## The hunt for a set gap between filled and empty levels among point defects in crystals that contain tantalum

There are 13 point defects in crystals that contain tantalum to choose from, and the target is a gap between filled and empty levels of 4.29 eV, within 0.20 eV. Each candidate gets its own r2SCAN calculation in VASP.

Earlier calculations already give the distance to the site's neighbours of each candidate, as the table shows.

```
candidate  crystal structure                             defect  mean distance to neighbours (Å)
SrTa2O6               P4/mmm         Nb-doped, cell of 36 atoms                             1.99
Sc2TaNbO8                 P2         Cd-doped, cell of 24 atoms                             2.25
Y2TaNbO8                  C2                            6.25% P                             2.40
TaNb2P3                 Fdd2                           16.7% Zr                             2.59
LaTaO4                Cmc2_1                            6.25% P                             2.47
TaNbO5                  Immm          V-doped, cell of 28 atoms                             1.94
TaCu3S4                P-43m                             25% As                             2.45
La2TaNbO8                 P2         Lu-doped, cell of 24 atoms                             2.40
TaSeS                      –  Br-doped, sheet, cell of 36 atoms                             2.76
Ta2O5                   Cmmm                              10% H                             1.92
Cs3TaO8                I-42m          F-doped, cell of 24 atoms                             2.02
LuYTa2O8                  C2         Nb-doped, cell of 24 atoms                             1.89
Ba5Ta4O15              P-3m1         Br-doped, cell of 24 atoms                             2.56
```

Among point defects in crystals that contain tantalum, a larger distance to the site's neighbours has mostly gone together with a smaller gap between filled and empty levels in earlier results, and that pattern guides the search.

The first candidate is Ta2O5 with 10% H, and its gap between filled and empty levels comes out as 0.00 eV. Below the target, then. Next in line is Nb-doped LuYTa2O8, chosen for its smaller distance to the site's neighbours of 1.89 Å, and it gives 4.17 eV. That matches the target of 4.29 eV, so this crystal is the one sought.